The task is to find which of 8 crystals of space group P-31m has a Debye temperature of 349.68 K, within 3.00 K. The Debye temperature is computed with PBEsol in VASP, one candidate at a time.

The mean atomic mass is already known for every candidate and is listed below.

```json
[
  {"candidate": "SrPd2O6", "mean atomic mass (u)": 44.1},
  {"candidate": "GeSb2O6", "mean atomic mass (u)": 45.8},
  {"candidate": "LiGaPb2O6", "mean atomic mass (u)": 58.7},
  {"candidate": "SrNi2O6", "mean atomic mass (u)": 33.4},
  {"candidate": "PbSb2O6", "mean atomic mass (u)": 60.7},
  {"candidate": "BaW2O6", "mean atomic mass (u)": 66.8},
  {"candidate": "SnSb2O6", "mean atomic mass (u)": 50.9},
  {"candidate": "NiP2O6", "mean atomic mass (u)": 24.1}
]
```

We rely on a trend seen earlier for crystals of space group P-31m: where the mean atomic mass is higher, the Debye temperature is mostly lower. This helps decide which candidate comes next. Starting with LiGaPb2O6, we obtain 399.80 K. Since the value is too high, the next choice is PbSb2O6, whose mean atomic mass of 60.7 u is higher. It yields 351.30 K. That result is within the tolerance, so this crystal is the one sought.